This search asks which of 11 crystals that contain indium reaches a mean nearest-neighbour distance of 2.1277 Å, within 0.0300 Å. The mean nearest-neighbour distance is computed for a single candidate at each step, with PET-OMat-S+D3(BJ) in UPET 0.3.1. We already have the mean atomic mass for all candidates, as listed below.

```json
[
  {"candidate": "AlGa3InAsP4", "structure": "Cm", "mean atomic mass (u)": 54.98},
  {"candidate": "Al3GaIn2P2N4", "structure": "P1", "mean atomic mass (u)": 41.52},
  {"candidate": "Ga3In5S8", "structure": "Cm", "mean atomic mass (u)": 64.98},
  {"candidate": "Ga6In6Te5SeS6", "structure": "P31m", "mean atomic mass (u)": 84.02},
  {"candidate": "InHO2", "structure": "Pmn2_1", "mean atomic mass (u)": 36.96},
  {"candidate": "AlIn3SbAsP2", "structure": "Pm", "mean atomic mass (u)": 78.76},
  {"candidate": "In5As2P3", "structure": "R3m", "mean atomic mass (u)": 81.69},
  {"candidate": "In2AgAuS4", "structure": "P222_1", "mean atomic mass (u)": 82.84},
  {"candidate": "Ga3InN4", "structure": "Cmmm", "mean atomic mass (u)": 47.50},
  {"candidate": "InBiSe3", "structure": "R3m", "mean atomic mass (u)": 112.14},
  {"candidate": "V3In3N8", "structure": "P-6", "mean atomic mass (u)": 43.52}
]
```

We let earlier results for crystals that contain indium guide the choice. In those, the ones with a higher mean atomic mass mostly have a larger mean nearest-neighbour distance.

The first candidate is Ga6In6Te5SeS6, with a mean nearest-neighbour distance of 2.5894 Å. We need to come down, so we try a lower mean atomic mass: Ga3In5S8 at 64.98 u, which gives 2.4202 Å. Too high. We move to Ga3InN4, whose mean atomic mass is lower at 47.50 u, and get 2.1473 Å. This is close enough, so the search ends with this crystal after three runs.